Finding a target formation energy among crystals that contain germanium

The task is to find, among 13 crystals that contain germanium, one whose formation energy is 0.30 eV/atom within 0.05 eV/atom. The formation energy comes from PET-OMAD-S calculations in UPET, run for one candidate at a time.

Here is the mean nearest-neighbour distance of each candidate, taken from earlier calculations:

```
candidate,structure,mean nearest-neighbour distance (Å)
GaGeBiSe4,I-4m2,2.6933
Zr2SiGe,P2_1/m,2.6290
SiGe2Sn3C6,Cm,1.9804
Si6GeSn4C,Pmn2_1,2.3358
PdPtSiGe,Pmc2_1,2.4560
GeSn2C2,Imm2,2.0395
SiGe2C2,Cm,1.9139
TaNbSi2Ge2,Cm,2.6806
SiGe2Sn,R3m,2.4587
Zn2GeSnP4,I-4,2.3668
GePb4C3,Amm2,2.3494
NbW2Si4Ge2,C2/m,2.6150
CdCuAgGeTe4,I-4,2.6139
```

In earlier results for crystals that contain germanium, the mean nearest-neighbour distance and the formation energy mostly move in opposite directions. A larger mean nearest-neighbour distance therefore points to a lower formation energy, and that guides the choice. First up is SiGe2Sn. Its formation energy comes out at 0.07 eV/atom. That is too low, so the next pick has a smaller mean nearest-neighbour distance: Zn2GeSnP4, with 2.3668 Å. It gives −0.19 eV/atom. Against the rule of thumb, Zn2GeSnP4 took the value further from the target. Clearly the mean nearest-neighbour distance does not decide everything, and the search continues. Since the value falls short, a candidate with a smaller mean nearest-neighbour distance comes next. That is GeSn2C2 (2.0395 Å), which gives 0.71 eV/atom. The result is above the target, so I moved to a crystal with a larger mean nearest-neighbour distance, namely Si6GeSn4C at 2.3358 Å. It gives 0.30 eV/atom. That is within the tolerance, so this crystal is the one being looked for.